The transverse strain of Zn4TeSeS2 (P3m1) should come to 0.23 %, within 0.05 %. Runs with Stillinger-Weber in LAMMPS search for the strain along [0001] under uniaxial stress that gives it. Runs are possible only at -2, -1, +1 and +2 %.

At +1 %, the first run gives -0.24 %. A crystal that is stretched in one direction usually shrinks across it. With the current value too low, the next setting is -2 %, which yields 0.51 %.

From the last two runs, a straight line points to about -0.9 %. Running at the nearest setting, -1 %, gives 0.25 %. With this result inside the tolerance, the search is complete.